## Finding the strain along [1-100] under uniaxial stress at which W2Se3S (P3m1) reaches a given minimum direct gap

We want to find the strain along [1-100] under uniaxial stress that brings the minimum direct gap of W2Se3S (P3m1) to 1.356 eV, with a tolerance of 0.008 eV, using r2SCAN+D3(BJ) calculations in VASP. We are restricted to the settings -0.75, 0, +0.75 and +1.5 %, and no other runs can be performed.

A first calculation at 0 % yields 1.337 eV. The value is below the target. Since one run alone does not show the direction, we try +1.5 % next and obtain 1.258 eV. We went the wrong way, so we now calculate at -0.75 %, on the opposite side, and get 1.378 eV. The target of 1.356 eV falls between the results for -0.75 % and 0 %, two neighbouring settings, and neither of these results lies within the tolerance. The nearer is 0 %, at 1.337 eV. If the result changed linearly between the two settings, the target would be reached at about -0.35 %.